The search concerned Si3Sn5 (P3m1): at which biaxial strain in the (0001) plane would its strain normal to the plane be -1.12 %, within 0.10 %? It was carried out with GFN1-xTB in tblite. Only the settings -1.5, -0.75, +0.75 and +1.5 % were open to calculation.

Starting at +0.75 %, the calculation gave -0.57 %. The current result was too high. As a crystal that is stretched in a plane usually gets thinner across it, the setting was moved to +1.5 %, where the value came out at -1.17 %. It fell within the tolerance, so the search stopped at this point. Interpolating between the runs, exactly -1.12 % would have been reached at about +1.438 %.